It is to be found which of 15 crystals that contain phosphorus reaches an effective electron mass of 0.673 mₑ to within 0.020 mₑ. For this, LDA calculations in CP2K are run on one candidate at a time. Before the values were calculated, the structures were relaxed with PBEsol. The following table lists the band gap of the candidates, taken from earlier calculations.

| candidate | structure | band gap (eV) |
|---|---|---|
| Cd2Si2Sb3P | C2 | 0.4 |
| AlGa3SbAsP2 | Amm2 | 0.4 |
| Al2Ga4SbAs4P | C2 | 0.5 |
| Al4AsP3O16 | I-4 | 4.9 |
| Al4In3As4P3 | R3m | 0.7 |
| Al2GaInP4 | Cm | 1.4 |
| Al5In2SbAsP5 | Cm | 0.8 |
| Al4As3PO16 | I-4 | 4.4 |
| Zn4Cd2Hg2P4BrCl3 | Fmm2 | 1.2 |
| Ga5As4P | R3m | 0.5 |
| GaPO4 | C222_1 | 4.4 |
| Al5In2Sb4AsP2 | Cm | 0.4 |
| AlGa2BP4 | P3m1 | 0.6 |
| B8P7N | P3m1 | 0.7 |
| Si5GeP8 | Cc | 0.5 |

Earlier results for crystals that contain phosphorus show that those with a larger band gap mostly have a larger effective electron mass. This trend is used to guide the choice of candidates. A first calculation was made for Al5In2SbAsP5, giving 0.338 mₑ. Since the result was too low, Al4As3PO16 was chosen next for its larger band gap of 4.4 eV. A value of 0.672 mₑ was obtained. The target of 0.673 mₑ is met by this crystal, so the search is ended here.